### Search among films that contain silicon for a given minimum direct gap

Target for this search: a minimum direct gap of 0.60 eV, within 0.10 eV, among 11 films that contain silicon. The candidates are calculated one by one with PBE in GPAW.

The table below lists the mean nearest-neighbour distance of the candidates, taken from previous calculations.

```json
[
  {"candidate": "SiGeN2O(100)", "crystal structure": "P2_1", "film": "4.8 Å", "mean nearest-neighbour distance (Å)": 1.6736},
  {"candidate": "SnSiO4(110)", "crystal structure": "C222_1", "film": "5.3 Å", "mean nearest-neighbour distance (Å)": 1.7187},
  {"candidate": "TiSiO4(010)", "crystal structure": "Pmn2_1", "film": "9.0 Å", "mean nearest-neighbour distance (Å)": 1.8065},
  {"candidate": "Si2N2O(010)", "crystal structure": "Cmc2_1", "film": "8.3 Å", "mean nearest-neighbour distance (Å)": 1.6626},
  {"candidate": "SiO2(110)", "crystal structure": "I-4", "film": "12.5 Å", "mean nearest-neighbour distance (Å)": 1.6161},
  {"candidate": "MgSiAs2(110)", "crystal structure": "I-42d", "film": "8.4 Å", "mean nearest-neighbour distance (Å)": 2.4074},
  {"candidate": "SiS2(110)", "crystal structure": "I-42d", "film": "12.0 Å", "mean nearest-neighbour distance (Å)": 2.1080},
  {"candidate": "Si2PbC3(100)", "crystal structure": "Imm2", "film": "6.5 Å", "mean nearest-neighbour distance (Å)": 1.8961},
  {"candidate": "BaLi2Si(100)", "crystal structure": "Pmmn", "film": "4.7 Å", "mean nearest-neighbour distance (Å)": 2.7299},
  {"candidate": "SiGeO4(010)", "crystal structure": "Cmmm", "film": "15.5 Å", "mean nearest-neighbour distance (Å)": 1.8225},
  {"candidate": "Ge2SiN4(010)", "crystal structure": "P2_1/m", "film": "4.6 Å", "mean nearest-neighbour distance (Å)": 1.7540}
]
```

Previous results for films that contain silicon point to an opposing tendency, namely that a larger mean nearest-neighbour distance mostly accompanies a smaller minimum direct gap. This informs the choice.

For TiSiO4(010), the first candidate, the calculation gave 3.11 eV. The result exceeds the target. The next candidate is therefore MgSiAs2(110), whose mean nearest-neighbour distance is larger at 2.4074 Å. Its result was 0.89 eV. The value lies above the target. The next calculation was for BaLi2Si(100), which has a larger mean nearest-neighbour distance (2.7299 Å), and the result was 0.53 eV. The result matches the target of 0.60 eV, so this is the crystal that was looked for. The search took three runs.